Using Quantum ESPRESSO 7.5 with PBEsol, we search for the pressure giving LaNi2Sn2 (I4/mmm) a volume per atom of 19.873 Å³, within 0.070 Å³. We can run at 0, 2, 4 and 8 GPa only.

First, at 0 GPa: 20.270 Å³. Next comes 4 GPa, chosen because pressure lowers the volume per atom and the value so far is too high. This run gives 19.523 Å³. Drawing a straight line through the last two points puts the target near 2.1 GPa. We run the closest available setting, 2 GPa, and get 19.881 Å³. This lies within the tolerance of the target, so the search ends after three runs.